The question is which of 15 crystals of space group Pm-3m has a bulk modulus of 45 GPa, within 8 GPa. We calculate the bulk modulus for one candidate at a time, with MACE-MPA-0 in MACE. The table below lists the mean nearest-neighbour distance of each candidate, known from earlier calculations.

```
candidate  mean nearest-neighbour distance (Å)
La3AlN                                  2.7391
SnPb3Te4                                3.2634
Ca3MnO4                                 2.3809
Cd3PbS4                                 2.8158
Ca3SiO                                  2.5807
Na4Cl3F                                 2.7754
Cr3InN                                  2.1276
Hf3TiN4                                 2.2400
Sb                                      3.1061
AlFe3C                                  2.0280
HfCr3N4                                 2.1351
Mn3GaC                                  2.0926
Sr3ZnO                                  2.8078
Sc3InB                                  2.5182
Ca3AsN                                  2.5803
```

To guide the choice, we rely on a trend seen in earlier results for crystals of space group Pm-3m: where the mean nearest-neighbour distance is larger, the bulk modulus is mostly lower.

We start with Sc3InB and obtain a bulk modulus of 69 GPa. Too high. The next candidate should have a larger mean nearest-neighbour distance, so we take Ca3SiO, whose mean nearest-neighbour distance is 2.5807 Å. Result: 56 GPa. The value exceeds the target. A candidate with a larger mean nearest-neighbour distance is La3AlN (2.7391 Å), and its result is 64 GPa. Against expectation, the value for La3AlN moved away from the target. We keep in mind that the mean nearest-neighbour distance is only a rough guide and carry on. Since we are above the target, we move to a larger mean nearest-neighbour distance. Cd3PbS4, at 2.8158 Å, gives 62 GPa. Since we are above the target, we move to a larger mean nearest-neighbour distance. Sb, at 3.1061 Å, gives 47 GPa. This crystal is therefore the one we were looking for, and the search ends after five runs.